# Finding a target maximum zone-centre phonon frequency without LO shift among crystals that contain selenium

Among 11 crystals that contain selenium, we look for one whose maximum zone-centre phonon frequency without LO shift is 289 cm⁻¹, to within 10 cm⁻¹. Each candidate is calculated separately with MACE-MPA-0+D3(BJ), using MACE 0.3.16.

The table below summarizes the mean nearest-neighbour distance of each candidate, taken from earlier calculations.

```
candidate	structure	mean nearest-neighbour distance (Å)
As4TeSe4O	Cm	2.454
WSe2	P6_3/mmc	2.540
CuSbP2Se6	C2	2.310
Bi4Te4SeS	P2/m	3.032
W2TeSe2S	Cm	2.510
GaIn3Se4	Cm	2.594
YAgSeO	I4_1md	2.352
Be3Cd3Se5S	P3m1	2.322
P8TeSe11	P1	2.314
TiSn3Se3S5	Pm	2.555
Sr3SeO2	P-3m1	2.713
```

Among crystals that contain selenium, a larger mean nearest-neighbour distance has mostly gone together with a lower maximum zone-centre phonon frequency without LO shift in earlier results. This helps us decide which candidate to try next. We begin with GaIn3Se4, which gives 251 cm⁻¹. The result is below the target. We therefore choose a candidate with a smaller mean nearest-neighbour distance, namely WSe2 at 2.540 Å, and obtain 298 cm⁻¹. This crystal is the one we were looking for, so the search ends here.